Share of Ge replaced by Hf needed to reach a target formation energy in Ge3N4 (Fd-3m)

At which share of Ge replaced by Hf does the formation energy of Ge3N4 (Fd-3m) reach -0.2846 eV/atom, within 0.0800 eV/atom? This is answered here by calculations with PBE in GPAW. For this question, results exist at 0, 33.3, 66.7, 83.3 and 100 % only.

A first calculation at 66.7 % yields -0.8613 eV/atom.

That lies too low. To learn which way the value moves, a second run is made at 83.3 %. It gives -1.1924 eV/atom.

A linear estimate from the last two results puts the target near 38 %. We run the closest available setting, 33.3 %, and obtain -0.3161 eV/atom.

That result is close enough to the target of -0.2846 eV/atom, and no further runs are needed.